# Which biaxial strain in the (001) plane brings the density of InCo2CuO4 (C2/m) to a set value?

You vary the biaxial strain in the (001) plane for InCo2CuO4 (C2/m) until its density comes to 6.96 g/cm³ within 0.01 g/cm³. The calculations run in VASP with PBEsol. Only the settings -1, 0, +1 and +2 % are available for runs.

A first calculation at 0 % gives 7.03 g/cm³. So far the result is too high. We know that stretching a crystal usually lowers its density. This tells us which side to search, and the next run uses +2 %, which gives 6.88 g/cm³. The last two runs, joined by a straight line, suggest about +0.9 %. The closest available choice is +1 %, and it yields 6.96 g/cm³. With this result the search is complete.